# Tuning the volume per atom of MgZn2O3 (P3m1) by biaxial strain in the (10-10) plane

To find the biaxial strain in the (10-10) plane at which MgZn2O3 (P3m1) had a volume per atom of 11.2 Å³, within 0.1 Å³, a series of LDA calculations was run in SIESTA 5.4.2. Runs could be performed only at -3, -1.5, 0, +1.5 and +3 %.

The first run, at -1.5 %, gave 11.4 Å³. The value so far was too high. Since stretching a crystal usually gives it more volume, the next run used -3 %, which gave 11.2 Å³. The result lay within the tolerance of the target, so the search for 11.2 Å³ was complete after two runs.